The question was at which pressure the lattice parameter b of LaHfNO2 (Pmma) reaches 3.9410 Å, within 0.0020 Å. I answered it with r2SCAN calculations in VASP 6.6.1. The setup allows runs at 0, 2.5, 5 and 7.5 GPa, but not at any other setting.

The first run, at 0 GPa, gave 3.9727 Å. With the current value too high, and given that pressure usually shortens the lattice parameters, the sensible next step was 5 GPa. It produced 3.9406 Å. That was close enough, so the search ended after two runs. For exactly 3.9410 Å, interpolating between the runs suggests roughly 4.94 GPa.